# Selecting from crystals of space group P-43m by maximum zone-centre phonon frequency without LO shift

The question here is which of 9 crystals of space group P-43m has a maximum zone-centre phonon frequency without LO shift of 283 cm⁻¹, within 20 cm⁻¹. The maximum zone-centre phonon frequency without LO shift is calculated one candidate at a time with r2SCAN+D4 in the unnamed plane-wave code. The following table lists the candidates together with their known mean atomic mass.

```
candidate,mean atomic mass (u)
Al3BN4,18
Cd4SeS3,78
Zn4SeS3,55
Al3InAs4,62
CuBC4N4,18
Al3BAs4,49
Al3BP4,27
Ga3InAs4,78
InB3As4,56
```

Among crystals of space group P-43m, a higher mean atomic mass has mostly gone together with a lower maximum zone-centre phonon frequency without LO shift in earlier results. The search uses this as a guide.

Starting with CuBC4N4, we obtain a maximum zone-centre phonon frequency without LO shift of 2320 cm⁻¹. This is too high, so a crystal with a higher mean atomic mass is next: Cd4SeS3, whose mean atomic mass is 78 u. It gives 281 cm⁻¹. It matches the target of 283 cm⁻¹ within the tolerance, and the search stops after two runs.